The task was to find which of 9 crystals of the AlB2 type had a lattice parameter c of 3.48 Å, within 0.03 Å. The lattice parameter c was calculated with r2SCAN in the unnamed code for one candidate at a time.

The following table lists the candidates with their mean atomic mass, which did not need to be calculated.

| candidate | mean atomic mass (u) |
|---|---|
| ScB2 | 22.2 |
| YGa2 | 76.1 |
| HfB2 | 66.7 |
| ErSi2 | 74.5 |
| TiB2 | 23.2 |
| MgB2 | 15.3 |
| YSi2 | 48.4 |
| NbB2 | 38.2 |
| ZrB2 | 37.6 |

The choice was guided by earlier results for crystals of the AlB2 type, in which a higher mean atomic mass was mostly found together with a larger lattice parameter c.

The first calculation was for YSi2, and the result was 4.00 Å. To bring the value down, a candidate with a lower mean atomic mass was needed. The choice was ScB2, at 22.2 u, and its result was 3.52 Å. This was too high, so a crystal with a lower mean atomic mass was chosen next: MgB2, whose mean atomic mass was 15.3 u. It gave 3.49 Å. This was the crystal that was being looked for, so the search ended.